**Biaxial strain in the (010) plane required for a target band gap in MgZnO2 (Pm)**

To find at which biaxial strain in the (010) plane the band gap of MgZnO2 (Pm) comes to 3.730 eV, within 0.009 eV, we ran calculations with GLLB-SC in GPAW 26.7.0. All calculations used structures that had been relaxed beforehand with PBEsol. Calculations can be run only at the following settings: -1, 0, +1 and +2 %.

We start at 0 %, which gives 3.917 eV. That is above the target, but one point does not tell which way to go. A run at −1 % gives 3.921 eV. The result moved away from the target. The next run therefore goes to the other side, at +1 %, and gives 3.829 eV. The last step went the right way but not far enough, so the next run is at +2 %, further on. It gives 3.736 eV. With this result inside the tolerance, the search for 3.730 eV is complete after four runs.